Calculations in UPET with PET-OMat-S give the Young's modulus of one candidate at a time. The search covers 9 crystals of space group Cmcm. The target is 166.45 GPa, within 9.00 GPa.

Each candidate has a known mean nearest-neighbour distance. These values come from earlier calculations and are listed below.

| candidate | mean nearest-neighbour distance (Å) |
|---|---|
| K4As3 | 3.0258 |
| Si3Sn | 2.4476 |
| K2NiAs2 | 2.7690 |
| K4Sb3 | 3.3127 |
| Fe3GeN | 2.0105 |
| K4Bi3 | 3.4336 |
| WSiGe | 2.6533 |
| CoRh | 2.4533 |
| HgPdSi2 | 2.5715 |

Earlier results for crystals of space group Cmcm show a trend. Those with a larger mean nearest-neighbour distance mostly have a lower Young's modulus. This guides the choice. The first candidate is K4Sb3. Its Young's modulus comes out at 22.08 GPa. The value is below the target. Next is K2NiAs2, with a smaller mean nearest-neighbour distance of 2.7690 Å. It gives 30.14 GPa. Too low. We move to a smaller mean nearest-neighbour distance and pick Fe3GeN (2.0105 Å). The result is 161.42 GPa. It meets the tolerance. This crystal is the answer, found after three runs.